### Thickness of a film with (110) faces as a control on the band gap of InAgSe2 (I-42d)

Using r2SCAN in VASP 6.6.1, we look for the thickness of a film with (110) faces that brings the band gap of InAgSe2 (I-42d) to 1.15 eV, allowing a tolerance of 0.03 eV. Calculations are available only at the following settings: 6.6, 8.8, 10.9 and 13.1 Å.

A first calculation at 10.9 Å gives a value of 1.32 eV. As the result is too high and the direction of change is not yet known, a second calculation at 6.6 Å follows, giving 1.74 eV. The last step went the wrong way, so the next run is on the other side, at 13.1 Å. It gives 1.16 eV. This meets the target: at 13.1 Å, the value is 1.16 eV, close enough to 1.15 eV. The search took three runs.